Among 12 crystals of space group Pm-3m, one with a density of 6.898 g/cm³ (tolerance 0.200 g/cm³) is sought. The density is calculated candidate by candidate using PET-MAD-S 1.6 in UPET.

The candidates are listed below with their mean atomic mass, which is already known.

| candidate | mean atomic mass (u) |
|---|---|
| Sb | 121.76 |
| ZrTa3C4 | 85.26 |
| Na3ClO | 24.08 |
| Sc3SnB | 52.88 |
| Sc3AgN | 51.35 |
| AlIn3N4 | 53.43 |
| Na4Br3Cl | 45.89 |
| S | 32.06 |
| NaAg3F4 | 52.82 |
| Y3InC | 78.71 |
| Sc3PbB | 70.58 |
| Ca3AsF3 | 36.02 |

In earlier results for crystals of space group Pm-3m, those with a higher mean atomic mass have mostly had a higher density. This trend, which holds for crystals of space group Pm-3m, is used to guide the choice.

The first candidate is Sc3SnB, with a density of 4.381 g/cm³. Too low, so Y3InC is chosen next for its higher mean atomic mass of 78.71 u. Its result is 5.502 g/cm³. Drawing a straight line through the two latest results gives a mean atomic mass of about 110.88 u. Sb, with 121.76 u, is the nearest of those remaining and gives 6.909 g/cm³. This is the crystal that matches 6.898 g/cm³, so the search finishes here.